The aim is to identify which of 13 crystals that contain nickel has a formation energy of -0.197 eV/atom within 0.020 eV/atom. Candidates are calculated one after another with PBE in SIESTA 5.4.2. The mean atomic mass of each candidate is already known and is listed in the following table.

\begin{tabular}{lrr}
\hline
candidate & structure & mean atomic mass (u) \\
\hline
Fe2CoNi & P4/mmm & 57.3 \\
Fe3Ni5PdPt3 & Pm & 96.1 \\
CoNiCu2 & P3m1 & 61.2 \\
Ni3GeS4O & P-6m2 & 43.7 \\
MnCoNi3Pt3 & P-4m2 & 109.4 \\
CoNi2RuGe4 & Pm & 71.0 \\
NiIrSi2 & Pm & 76.8 \\
NiCu2AuSn2 & I4mm & 103.4 \\
Ti2NiSi6 & Immm & 35.9 \\
NiSnAs2 & R3m & 81.8 \\
NiAg2Ru & P4/mmm & 93.9 \\
NiCuAuSn & F-43m & 109.5 \\
Ni3Au3Sn2 & P-6m2 & 125.6 \\
\hline
\end{tabular}

For crystals that contain nickel, it is known from earlier results that a higher mean atomic mass is mostly accompanied by a higher formation energy. This trend is used to select the next candidate.

1. As the first candidate, Fe3Ni5PdPt3 is calculated, and its formation energy comes out as -0.149 eV/atom.
2. The last result exceeds the target. A candidate with a lower mean atomic mass is therefore calculated: NiAg2Ru (93.9 u), which yields 0.506 eV/atom.
3. The calculation of NiAg2Ru does not follow the rule of thumb, as the result moved away from the target. Other factors besides the mean atomic mass are thus involved, and the search continues. A lower mean atomic mass is sought in the next candidate because the last result lies above the target. This leads to Ni3GeS4O, with 43.7 u, which gives -0.193 eV/atom.

This crystal is therefore accepted as the one looked for, and the search is concluded.